Using GLLB-SC in GPAW, we calculate the band gap of 12 crystals that contain germanium one at a time until one reaches 0.981 eV, within 0.030 eV. The crystal structures had been relaxed beforehand with a different method, r2SCAN+rVV10.

The mean atomic mass is already known for every candidate and is listed below:

```
candidate          mean atomic mass (u)
Ge4Se3S (Pm)                       69.9
Ge4Te3Se (Pmc2_1)                  94.0
GeBi3SbTe7 (P3m1)                 142.9
Sc2Ge2Te5 (P-3m1)                  97.0
Ge2TeSe (P2_1/m)                   88.0
GeH (P-3m1)                        36.8
InGeTe3 (P-31m)                   114.0
Sc2Ge2S5 (P-3m1)                   43.9
GeICl (Pnma)                       78.3
ScGe2BiTe5 (P3m1)                 115.2
ScGeBi3Se7 (P3m1)                 108.1
GeBiSbTe4 (C2/m)                  130.5
```

Within crystals that contain germanium, those with a higher mean atomic mass have in earlier results mostly shown a smaller band gap, so the mean atomic mass serves as a guide when choosing among the candidates. We start with Ge4Te3Se and obtain a band gap of 0.783 eV. The value is too low. A lower mean atomic mass should help, so we take Ge2TeSe, whose mean atomic mass is 88.0 u, and obtain 0.961 eV. For Ge2TeSe we obtain 0.961 eV, close enough to 0.981 eV, so the search is complete after two runs.